### Tuning the band gap of Sr3P2O8 (R-3m) by biaxial strain in the (0001) plane

The aim was to find the biaxial strain in the (0001) plane at which Sr3P2O8 (R-3m) attained a band gap of 8.492 eV within 0.010 eV. Calculations were performed with PBE0@PBE in GPAW 26.7.0. Prior to these calculations, the structures were relaxed with LDA. Only the settings -0.8, 0, +0.8 and +1.6 % were available for the calculations.

At 0 %, the initial run resulted in 8.570 eV. The value so far was too high, so a second calculation was performed at -0.8 % to determine the direction. This gave 8.650 eV. A straight line through the last two runs reached the target at about +0.78 %. The nearest available setting, +0.8 %, gave 8.487 eV. The target of 8.492 eV was thus met within the tolerance, and no further runs were made.